# The shear strain between [0001] and [1-100] at which Al2AsP (R3m) reaches a target band gap

We determine the shear strain between [0001] and [1-100] for which the band gap of Al2AsP (R3m) equals 1.174 eV within 0.007 eV, and we do so by running PBEsol calculations in VASP. Our runs are limited to the settings 0, +1.2, +2.4 and +3.6 %.

The first run, at 0 %, gives 1.250 eV. I start at one end of the range, and the result is too high. This leaves settings on one side only. With +2.4 %, the value becomes 1.174 eV. The search stops here, with two runs in total, because this value matches 1.174 eV closely enough.